At what biaxial strain in the (100) plane does the mean nearest-neighbour distance of Cs2Ni3P2I2 (Fmm2) come to 2.590 Å, within 0.001 Å? This is settled by calculations with UPET using PET-OMAD-S. Only the settings -1, -0.5, 0, +0.5 and +1 % are accessible to the calculations, which restricts the comparison to these points.

The first run, at +1 %, gives 2.595 Å. The result so far was too high, and since stretching a crystal usually moves its atoms apart, the next run used +0.5 %, which gave 2.592 Å. A linear estimate based on the two latest runs gives roughly +0.17 %, and the calculation at the closest available setting, 0 %, returns 2.590 Å. As this result falls within the tolerance around the target of 2.590 Å, the search stopped at this point.